## The hunt for a set elastic constant C12 among crystals that contain mercury

Calculations with LDA in Quantum ESPRESSO are made one candidate at a time, to find which of 9 crystals that contain mercury has an elastic constant C12 of 41.6 GPa, within 2.0 GPa. The table below lists the volume per atom of each candidate, taken from earlier calculations.

| candidate | structure | volume per atom (Å³) |
|---|---|---|
| Cu2HgSiSe4 | I-42m | 21.379 |
| HgF2 | fluorite | 13.582 |
| ZnCd2HgTe4 | P-4m2 | 31.644 |
| ZnHg2Te3 | I-4m2 | 31.311 |
| AlGaHgS4 | I-4 | 21.326 |
| Cu2HgSiS4 | I-42m | 18.218 |
| ZnCd2HgS4 | P-4m2 | 22.674 |
| HgSe | zinc blende | 27.968 |
| Hg2SeS | P3m1 | 26.286 |

Among crystals that contain mercury, a larger volume per atom has mostly gone together with a lower elastic constant C12 in earlier results, and that pattern guides the search.

First up is Hg2SeS, with a result of 54.2 GPa. Since the value is above the target, ZnHg2Te3 follows, its volume per atom of 31.311 Å³ being larger. It returns 30.3 GPa. Going by a straight line through the last two results, the target should sit at a volume per atom of about 28.935 Å³. Next comes HgSe (27.968 Å³), giving 53.1 GPa. In the end, no crystal turned up. Between 27.968 Å³ and 31.311 Å³ is where the volume per atom of the sought crystal ought to fall, according to both the rule behind the search and the values obtained so far, but every candidate not yet tried lies outside that band. The best near miss was ZnHg2Te3, at 30.3 GPa.